The aim here is to find the biaxial strain in the (0001) plane for which TaWSe2S2 (P3m1) has a strain normal to the plane of 0.89 %, to within 0.08 %. Calculations were carried out with GPAW at the PBE+D3(BJ) level. Runs are available at -3, -1.5, +1.5 and +3 % and at no other settings.

A calculation at −1.5 % gives a value of 0.38 %. The current value is too low. As a crystal that is stretched in a plane usually gets thinner across it, the appropriate next setting is −3 %, and this yields 0.85 %. This lies within the tolerance, and the search ends here.